Among 11 films that contain tellurium, I look for an ionisation energy of 4.6 eV within 0.1 eV. Each candidate is calculated in turn with PBE in VASP. I start from the mean nearest-neighbour distance values of the candidates, known from earlier calculations and collected in the following table.

| candidate | crystal structure | film | mean nearest-neighbour distance (Å) |
|---|---|---|---|
| Sn3TeSe2(11-20) | P-3m1 | 8.7 Å | 2.832 |
| KNaTe(001) | Pnma | 18.7 Å | 3.232 |
| ZnTe(10-10) | wurtzite | 15.1 Å | 2.636 |
| MgCdTe2(11-20) | R3m | 7.0 Å | 2.785 |
| AlCuTe2(110) | I-42d | 6.5 Å | 2.586 |
| Zn3TeSeS(010) | Cm | 8.2 Å | 2.390 |
| K4Na2Te3(110) | – | 8 Å, K at the surface | 3.223 |
| SrCaTeS(11-20) | R3m | 6.6 Å | 2.910 |
| Mg2CdHgTe4(010) | Cm | 11.7 Å | 2.798 |
| CsKTe3(110) | Cmc2_1 | 6.9 Å | 3.149 |
| InTe(101) | I4/mcm | 11.0 Å | 2.906 |

In earlier results for films that contain tellurium, candidates with a larger mean nearest-neighbour distance mostly showed a lower ionisation energy. I choose the next candidate accordingly.

I start with MgCdTe2(11-20), whose ionisation energy comes out as 5.5 eV. Since the value is too high, the next candidate should have a larger mean nearest-neighbour distance. I take CsKTe3(110) (3.149 Å), which yields 4.3 eV. The value lies below the target, so I select SrCaTeS(11-20), with a smaller mean nearest-neighbour distance of 2.910 Å. I find 4.0 eV. Against expectation, SrCaTeS(11-20) moves the result away from the target. The mean nearest-neighbour distance clearly does not tell the whole story. With the result below the target, I move to Mg2CdHgTe4(010), whose mean nearest-neighbour distance of 2.798 Å is smaller. The calculation gives 5.4 eV. Following a straight line through the last two results, the target should lie near a mean nearest-neighbour distance of 2.862 Å. The closest remaining candidate, Sn3TeSe2(11-20) at 2.832 Å, gives 4.6 eV. This crystal matches the target of 4.6 eV within the tolerance, so it is the one I was looking for. The search took five runs.